### Selecting from crystals of space group P-3m1 that contain silver by longitudinal speed of sound

Here the search runs over 12 crystals of space group P-3m1 that contain silver, seeking a longitudinal speed of sound of 3.432 km/s within 0.050 km/s. We compute one candidate at a time, with PET-OMAD-S in UPET 0.3.1.

Earlier calculations give the following values of volume per atom for the candidates.

| candidate | volume per atom (Å³) |
|---|---|
| InAg2Au | 18.13 |
| Y3Ag2Ir | 21.43 |
| Y3In2Ag | 24.79 |
| Y3InAg2 | 23.86 |
| LiCu2AgTe2 | 18.75 |
| AgPtBi2 | 23.82 |
| Ag2W3O9 | 12.38 |
| LiMg2Ag3 | 16.94 |
| NaAgCl2 | 21.07 |
| AgPt | 15.66 |
| Li2MgAg3 | 16.03 |
| Sc3Ag2Ir | 18.01 |

For crystals of space group P-3m1 that contain silver, previous results suggest that the longitudinal speed of sound is mostly lower where the volume per atom is larger. The choice is guided by this.

We start with Y3InAg2, whose longitudinal speed of sound comes out as 3.771 km/s. To bring the value down, we pick Y3In2Ag, whose volume per atom of 24.79 Å³ is larger. This yields 3.417 km/s. This result is within the tolerance of the target value, so the search stops, having needed two runs.